### How we picked a crystal by its minimum direct gap from crystals that contain tin

Among 9 crystals that contain tin, we looked for a crystal whose minimum direct gap came to 4.97 eV, to within 0.10 eV, running HSE06@PBE in GPAW for one candidate at a time. The geometries came from an earlier relaxation with r2SCAN. For every candidate the mean atomic mass was on hand from the start, listed in the table below.

| candidate | mean atomic mass (u) |
|---|---|
| BaSnF6 (R-3) | 46.25 |
| SiGeSn2O8 (R3m) | 38.84 |
| CsSnBr3 (Pnma) | 98.27 |
| Hf3SnO8 (P2/m) | 65.18 |
| ZrSnPb2O6 (Cm) | 72.03 |
| Cs4SnPb3Br12 (Im-3m) | 111.54 |
| Al2Sn2O7 (C2/m) | 36.67 |
| Mg4SiSnO8 (F-43m) | 26.57 |
| GeSnTeSe (R3m) | 99.48 |

The choice was guided by earlier results for crystals that contain tin, where those with a higher mean atomic mass mostly had a smaller minimum direct gap.

First up was BaSnF6. Its minimum direct gap was 7.77 eV. With the result above the target, we chose CsSnBr3, which had a higher mean atomic mass at 98.27 u, and got 3.40 eV. Joining the last two results with a straight line, we put the target at a mean atomic mass of roughly 79.58 u. We took ZrSnPb2O6, the closest one left at 72.03 u, and got 3.69 eV. That was too low, so the next crystal had a lower mean atomic mass. It was Hf3SnO8, with 65.18 u, and it gave 4.99 eV. So this crystal was the one, and the search ended.